# How to find the share of Bi replaced by Sb that gives Li3Bi (I4/mmm) a wanted volume per atom

Here we search for the share of Bi replaced by Sb that gives Li3Bi (I4/mmm) a volume per atom of 18.19 Å³, with a tolerance of 0.08 Å³, by running PBEsol calculations in VASP. Runs are available at 0, 33.3, 66.7 and 100 % and at no other settings.

The first run, at 33.3 %, gives 17.92 Å³. That is too low. With one run we cannot yet tell which way to go, so we try 66.7 % next and get 17.50 Å³. From a linear estimate through the last two runs we get about 12 %, so we run at the nearest available setting, 0 %. It gives 18.34 Å³. This search does not succeed. The neighbouring settings 0 % and 33.3 % give results on either side of the target of 18.19 Å³, but both are outside the tolerance. The closer result belongs to 0 %, at 18.34 Å³. Joining the two results with a straight line, we would expect the target at about 12 %.

The table below lists every run described above, in the order in which it was made.

<table>
<tr><th>share replaced (%)</th><th>volume per atom (Å³)</th></tr>
<tr><td>33.3</td><td>17.92</td></tr>
<tr><td>66.7</td><td>17.50</td></tr>
<tr><td>0</td><td>18.34</td></tr>
</table>